We look for the strain along [110] under uniaxial stress at which BaZr2PbO6 (P4/mmm) has a density of 7.200 g/cm³, within 0.009 g/cm³, using PBEsol calculations in VASP 6.6.1. Calculations are available only at the following settings: -3, -1.5, 0, +1.5 and +3 %.

We start at 0 % and obtain 7.149 g/cm³. The value so far is too low. Since stretching a crystal usually lowers its density, the next run moves to -3 %, which gives 7.240 g/cm³.

Drawing a straight line through the last two results puts the target near -1.7 %. At the nearest setting, -1.5 %, the result is 7.195 g/cm³. Here the result meets the tolerance, and the search ends.

The runs described above are gathered here, with the earliest first.

```
strain (%),density (g/cm³)
0,7.149
-3,7.240
-1.5,7.195
```